# On the biaxial strain in the (001) plane required for a given volume per atom in GeSnSe4 (I-4)

Using GPAW and PBE, a series of runs was performed on GeSnSe4 (I-4) to locate the biaxial strain in the (001) plane at which its volume per atom equals 32.09 Å³ within 0.04 Å³. Results can be obtained at -0.75, 0, +0.75 and +1.5 %, but not at intermediate or further settings.

The value obtained at -0.75 %, the starting point, is 31.64 Å³. So far the value is too low. It is known that stretching a crystal usually gives it more volume. The search therefore continues with +0.75 %, and the result is 32.10 Å³. The result is within the tolerance, so no further runs are needed. The search required two runs in total.